Search over biaxial strain in the (0001) plane for a prescribed mean nearest-neighbour distance of ZnSiO3 (R32)

To identify the biaxial strain in the (0001) plane giving a mean nearest-neighbour distance of 1.8297 Å (tolerance 0.0010 Å) for ZnSiO3 (R32), we performed PBEsol calculations in VASP at several settings. Runs are available at -1, 0, +1 and +2 % and at no other settings.

At 0 %, the calculated value is 1.8376 Å.

Because stretching a crystal usually moves its atoms apart, a result that is too high points towards −1 %. The calculation at that setting gives 1.8303 Å.

With the target of 1.8297 Å now matched within the tolerance, the search ends after two runs.